## Finding a crystal with a wanted band gap among crystals of four elements

This search goes through 13 crystals of four elements to find one with a band gap of 1.275 eV, within 0.100 eV. The band gap is calculated with LAK in VASP 6.6.1, one candidate at a time. The structures used here were relaxed beforehand with a different method, HSE06.

To guide the choice, the table below gives the known mean atomic mass for every candidate.

| candidate | mean atomic mass (u) |
|---|---|
| Lu4GeSnTe2 (I-4) | 143.3 |
| Ba2LaRuO6 (R-3) | 61.1 |
| MgGeSbAs (I2_12_12_1) | 73.4 |
| AlGaAg2S4 (I-4) | 55.1 |
| Sc3Ga3WO12 (R3) | 37.9 |
| Ba3Zr2TiO9 (P-3m1) | 52.4 |
| BeHg2PbTe4 (R3m) | 141.0 |
| Mg5HgSe2S4 (P3m1) | 50.7 |
| MgZn3Cd2S6 (P31m) | 53.1 |
| Cd4TeSeS2 (Cm) | 90.0 |
| CdSiAsP (Cc) | 61.6 |
| Li2TaNbSe6 (R3) | 76.2 |
| Al4GaAsP4 (Cm) | 37.6 |

Among crystals of four elements, those with a higher mean atomic mass have mostly shown a smaller band gap in earlier results. That rule guides the choice here.

To start, we calculate BeHg2PbTe4 and obtain 0.299 eV. This is too low, so a crystal with a lower mean atomic mass is taken next: Cd4TeSeS2, with 90.0 u. It gives 1.095 eV. Next, we draw a straight line through the last two results. It meets the target near a mean atomic mass of 78.5 u, so we take Li2TaNbSe6, the closest remaining candidate at 76.2 u, and get 1.062 eV. This time the rule of thumb did not hold: Li2TaNbSe6 took us further from the target. Clearly the mean atomic mass is not the only factor, so we go on. Because the result is too low, we choose MgGeSbAs, whose mean atomic mass of 73.4 u is lower. Its result is 0.994 eV. The result for MgGeSbAs moved away from the target, against the rule of thumb. So mean atomic mass is not all that counts, and the search continues. Because the result is too low, we choose Ba2LaRuO6, whose mean atomic mass of 61.1 u is lower. Its result is 1.289 eV. That value is close enough to the target of 1.275 eV, and this crystal is the one the search was after. It took five runs.